# Identifying a crystal with a prescribed transverse speed of sound among crystals that contain platinum

Among 10 crystals that contain platinum, one with a transverse speed of sound of 2.97 km/s within 0.04 km/s is sought. Candidates are calculated one after the other with PET-OMat-S using UPET 0.3.1. Earlier calculations provide the volume per atom for every candidate. These values are collected below.

```
candidate   structure  volume per atom (Å³)
VPt8           I4/mmm                15.257
Mn2CoNi4Pt       Pmm2                11.903
CoPtSiGe         Pmm2                13.897
Fe7CoNi5Pt       P4mm                11.453
NbPt2Mo5        P-4m2                15.986
CoNi2PtGe4         Pm                14.370
Fe6CoPt          R-3m                12.302
MnCoPt2          P3m1                14.187
MnNi2Pt3         P2/m                13.345
TiTaPtRu         Pmmm                15.752
```

Among crystals that contain platinum, a larger volume per atom has generally been found to accompany a lower transverse speed of sound in earlier results. The selection of candidates is guided accordingly. For MnCoPt2, the first crystal considered, the transverse speed of sound comes out as 1.74 km/s. The result is below the target, which points to a crystal with a smaller volume per atom. For Mn2CoNi4Pt, with a volume per atom of 11.903 Å³, the value obtained is 2.92 km/s. A linear estimate from the last two results puts the target near a volume per atom of 11.806 Å³. The closest remaining candidate is Fe7CoNi5Pt (11.453 Å³), which yields 3.05 km/s. After three runs, the search ends without a match. The results so far, read together with the rule that guided the search, place the wanted crystal at a volume per atom between 11.453 Å³ and 11.903 Å³. However, none of the remaining candidates falls within this interval. The closest result was that of Mn2CoNi4Pt, at 2.92 km/s, against a target of 2.97 km/s.